Matching the band gap of SiGe (zinc blende) to a target by changing the thickness of a hydrogen-capped film with (110) faces

The aim is to find the thickness of a hydrogen-capped film with (110) faces at which SiGe (zinc blende) has a band gap of 1.069 eV, to within 0.070 eV. Calculations use LDA in CP2K 2026.2. Structures were taken from an earlier relaxation with PBEsol. Calculations can be done at 3.9, 9.8, 15.7 and 21.5 Å only.

The first run, at 3.9 Å, gives 2.199 eV. The first run used a setting at one end of the range. Its result was too high. Only settings on one side remain, so the next run uses 15.7 Å. It gives 0.870 eV.

Next is 9.8 Å, which lies between 3.9 Å and 15.7 Å, where the target is bracketed. It gives 1.092 eV. The result meets the target of 1.069 eV within the tolerance. The search ends after three runs.

The table below lists all runs in the order they were made.

```json
[
  {"thickness (Å)": 3.9, "band gap (eV)": 2.199},
  {"thickness (Å)": 15.7, "band gap (eV)": 0.870},
  {"thickness (Å)": 9.8, "band gap (eV)": 1.092}
]
```